## Which of the crystals that contain thallium has the wanted Young's modulus

Which of 9 crystals that contain thallium has a Young's modulus of 28.98 GPa, within 4.00 GPa? We calculate the Young's modulus with PBEsol in the unnamed code, one candidate at a time. The table below lists the volume per atom of every candidate, taken from earlier calculations.

```
candidate     structure  volume per atom (Å³)
VTl2CS            P-6m2                  19.4
AlTlAsP            Pmm2                  24.8
Tl3BiSe3            R3m                  29.5
TlHO2              Pa-3                  10.5
AlTlCu2SeS3          P1                  20.6
NbTlO4             P2/c                  12.8
KLi3Tl2I3Br3         Cm                  29.8
Tl3SbSe3            R3m                  29.0
K2Li3TlI3Br3         Cm                  30.0
```

Earlier results for crystals that contain thallium guide the search. In these crystals, the Young's modulus is mostly lower when the volume per atom is larger.

For KLi3Tl2I3Br3, the first candidate, the calculated Young's modulus is 23.09 GPa.

A smaller volume per atom should raise the value, so we try Tl3SbSe3 (29.0 Å³) and find 23.58 GPa.

This is too low, so the next candidate has a smaller volume per atom: AlTlAsP, with 24.8 Å³. It gives 80.29 GPa.

The search ends here without a match. The results so far, together with the rule that guides the search, place the wanted crystal at a volume per atom between 24.8 Å³ and 29.0 Å³, but none of the untried candidates falls in that range. The closest result is that of Tl3SbSe3, at 23.58 GPa.